Which of 10 crystals that contain aluminium has a Young's modulus of 101.65 GPa, within 9.00 GPa? The Young's modulus is calculated with MACE-MPA-0 in MACE, one candidate at a time.

Values of formation energy from prior calculations are available for all candidates:

| candidate | structure | formation energy (eV/atom) |
|---|---|---|
| ScAlSi2O7 | C2 | -3.16 |
| Hf2AlPt | Pmmm | -0.65 |
| AlInB4N6 | Cm | -0.60 |
| Al2AgAu | Pm | -0.22 |
| TaAlO4 | Cmmm | -3.06 |
| Al3Ga2InSb6 | Pm | -0.15 |
| Al6Cu2Ru | I4/mmm | -0.25 |
| La4Al3GaO12 | R-3 | -3.31 |
| Al7GaCu4 | R3m | -0.17 |
| AlSb3P4 | Pmm2 | 0.01 |

Among crystals that contain aluminium, a higher formation energy has in earlier results mostly gone with a lower Young's modulus. The search makes use of this.

First, La4Al3GaO12 is calculated, giving 248.52 GPa.

The result exceeds the target, so the search turns to a higher formation energy. With Hf2AlPt, whose formation energy is -0.65 eV/atom, the value is 132.35 GPa.

As the value is above the target, Al2AgAu is tried next, having a higher formation energy (-0.22 eV/atom). It yields 81.06 GPa.

A linear estimate places the target at a formation energy of about -0.39 eV/atom. Among the remaining candidates, Al6Cu2Ru is nearest with -0.25 eV/atom, and its result is 104.81 GPa.

This crystal is the one sought, and the search ends here.